Search among silicon-doped crystals for a target substitution energy

Using PBE in GPAW, calculate the substitution energy of 13 silicon-doped crystals one by one until one comes to 1.613 eV within 0.100 eV.

Table of changes in volume per atom for the candidates, taken from earlier calculations:

\begin{tabular}{lrrr}
\hline
candidate & crystal structure & defect & change in volume (\%) \\
\hline
AlGa2As3 & C222 & Si-doped, cell of 24 atoms & -0.038 \\
Ge & Ia-3 & Si-doped, cell of 32 atoms & -0.572 \\
AlCuGe2P4 & I-4 & Si-doped, cell of 32 atoms & -0.270 \\
MgGeN2 & P3m1 & Si-doped, cell of 36 atoms & -1.156 \\
CoGe & P2\_13 & Si-doped, cell of 32 atoms & -0.780 \\
VGe3 & Pm-3n & Si-doped, cell of 32 atoms & -0.702 \\
GaInAs2 & R3m & Si-doped, cell of 28 atoms & 0.355 \\
Al5SbAs4 & I-4 & Si-doped, cell of 40 atoms & -1.100 \\
Lu4P2S3 & P-6m2 & Si-doped, cell of 27 atoms & 1.018 \\
Ge5Sn3 & R3 & Si-doped, cell of 32 atoms & -0.562 \\
Al2Cu & CdI2 type & Si-doped, cell of 27 atoms & -0.799 \\
Cu3AsS4 & Pmn2\_1 & Si-doped, cell of 32 atoms & -1.265 \\
Ge2Sn & P3m1 & Si-doped, cell of 24 atoms & -0.620 \\
\hline
\end{tabular}

Earlier results for silicon-doped crystals show that those with a larger change in volume per atom mostly have a higher substitution energy. Used this to choose the next candidate. For Si-doped GaInAs2, taken first, the calculated substitution energy is 1.252 eV. The value is too low, so the next pick has a larger change in volume per atom. Si-doped Lu4P2S3, with 1.018 %, gives 1.636 eV. This is the crystal sought (target 1.613 eV). Search stopped after two runs.